The aim here is to find the strain along [1-100] under uniaxial stress at which Sb2Te2Se (R3m) has a volume per atom of 29.63 Å³, give or take 0.01 Å³. Each run uses PBE+D3(BJ) in VASP 6.6.1. For this, the options are -0.5, 0, +0.5 and +1 %, with nothing outside that list.

We start at 0 %, which gives 29.54 Å³.

So far the result is too low, and stretching a crystal usually gives it more volume. That points to +0.5 %, and the run there gives 29.59 Å³.

A straight line through the last two runs reaches the target at about +0.90 %. The nearest available setting is +1 %, which gives 29.63 Å³.

This result is within tolerance, and the search is done.